## Finding the strain along [111] under uniaxial stress at which CdSe (rock salt) reaches a target mean nearest-neighbour distance

We sought the strain along [111] under uniaxial stress at which the mean nearest-neighbour distance of CdSe (rock salt) reaches 2.8668 Å, within 0.0007 Å, using PW91 calculations in GPAW. Within this study, runs can be made at 0, +1.2, +2.4 and +3.6 % and at no other setting.

At 0 %, the initial calculation yields 2.8627 Å. At this stage the result was too low. It is known that stretching a crystal usually moves its atoms apart, so +1.2 % was chosen next, giving 2.8670 Å. This lies within the tolerance, and the search for 2.8668 Å ended after two runs.